For BN (P6_3/mmc), the strain along [11-20] under uniaxial stress is sought at which the minimum direct gap equals 4.79 eV to within 0.01 eV. The minimum direct gap is calculated with HSE06@PBE using GPAW. The crystal structures were relaxed beforehand with rev-vdW-DF2. It should be recorded that runs were possible at -2, -1, 0, +1 and +2 % and at no other settings.

Starting at 0 %, the calculation yielded 4.87 eV. As the value is too high and the direction is not yet known, a second point was calculated at +2 %. The result was 4.79 eV. The result agrees with the target of 4.79 eV within the tolerance, so no further runs are needed. The search took two runs.